Adjustment of biaxial strain in the (001) plane toward a set volume per atom for SrTiO3 (cubic perovskite)

The volume per atom of SrTiO3 (cubic perovskite) was to be brought to 11.984 Å³, within 0.010 Å³, by choosing the biaxial strain in the (001) plane. Each run used rigid-ion Morse in LAMMPS. Runs were possible only at -0.75, 0, +0.75 and +1.5 %.

At 0 %, the first run gave 12.072 Å³. The value so far was too high. Since stretching a crystal usually gives it more volume, the next run used -0.75 %, which gave 11.982 Å³. The tolerance was met at this point, and the search for 11.984 Å³ was complete.